Aim: find the share of Hf replaced by Zr at which the mean nearest-neighbour distance of BaSrHf2O6 (P4/mmm) reaches 2.2528 Å, within 0.0010 Å. Calculations with MACE-MPA-0+D3(BJ) in MACE answer this. Runs are possible only at 0, 25, 50, 75 and 100 %.

Start at 25 %. The run gives 2.2382 Å. The value so far is too low. A second run follows at 0 %, to see which way to go. Result: 2.2370 Å. This moved away from the target. Going the other way, to 75 %, gives 2.2528 Å. This is close enough. The search stops.